For ZrTaGe2 (Pmm2), we searched for the pressure yielding a mean nearest-neighbour distance of 2.752 Å within 0.002 Å, with each run calculated at the MS2 level in GPAW. Runs can be carried out only at 0, 2.5, 5 and 10 GPa, with no intermediate settings.

The search starts at 0 GPa with a result of 2.774 Å. With the current value too high, the choice of the next setting follows from the fact that pressure usually brings the atoms closer together. Accordingly, 2.5 GPa is calculated next and yields 2.763 Å. According to a linear estimate from the last two runs, the target is reached at about 5.0 GPa. At 5 GPa, the closest available setting, we find 2.752 Å. The result lies close enough to 2.752 Å to fall within the tolerance, and no further runs are needed.